The density of crystals that contain niobium and the search for a target value

Which of 13 crystals that contain niobium has a density of 13.793 g/cm³, within 0.200 g/cm³? To find out, the density is calculated with MACE-MPA-0 in MACE for one candidate at a time.

Before the search begins, the mean atomic mass is known for all candidates. The values are listed below.

```
candidate         structure  mean atomic mass (u)
Na2Li2Ta3NbO12           R3                 44.38
NbCrSi                P-62m                 57.66
NbZn2           cubic Laves                 74.56
NbAlOs2             Heusler                125.09
Ti3Nb2C2N3              R3m                 39.55
Ti3Nb2C2N3             Imm2                 39.55
HfNbV2N4             P4/mmm                 53.66
TaNb2N3               P-62m                 68.13
NbAlPb2O6              Pmm2                 63.03
TiNbCN                  R3m                 41.70
ScNbB2               Pmc2_1                 39.87
Ba4TaNbAl2O12        I4/mmm                 53.46
Zr3Nb3C4               P3m1                 60.04
```

The search is guided by a trend seen in earlier results for crystals that contain niobium, namely that those with a higher mean atomic mass mostly also have a higher density. We begin with TiNbCN, whose density comes out at 6.631 g/cm³. Too low. Following the rule of thumb, we move to a higher mean atomic mass and calculate NbAlOs2 (125.09 u), which gives 13.824 g/cm³. This value lies within the tolerance of the target, so this crystal is the one we were looking for.